# Finding a target minimum direct gap for CsCdF3 (cubic perovskite) by varying the biaxial strain in the (001) plane

We want to find the biaxial strain in the (001) plane at which CsCdF3 (cubic perovskite) has a minimum direct gap of 6.73 eV, allowing 0.01 eV either way. Each run is a calculation with HSE06@PBE in GPAW. The structures used here were relaxed beforehand with r2SCAN, another method. Runs are available at -2, -1, 0, +1 and +2 % and at no other settings.

Our starting point is 0 %, which gives 6.63 eV.

This falls short of the target. To find out which way to move, we make a second run at -2 %, which gives 6.73 eV.

That result is close enough to 6.73 eV, and we can stop.